To find the strain along [0001] under uniaxial stress at which the volume per atom of V3W4N7 (P3m1) comes to 9.638 Å³ within 0.008 Å³, we ran PET-OMat-S calculations in UPET 0.3.1. Calculations could be set up at -1.6, -0.8, 0, +0.8 and +1.6 % and at no other settings.

At 0 %, the first calculation gave 9.674 Å³. Because stretching a crystal usually gives it more volume and the last result was too high, the next setting followed directly: -1.6 %. Its run gave 9.600 Å³. From a linear estimate through the last two runs, the target lay at about -0.78 %. We ran the nearest available setting, -0.8 %, and got 9.637 Å³. It lay within the tolerance, and the search stopped there.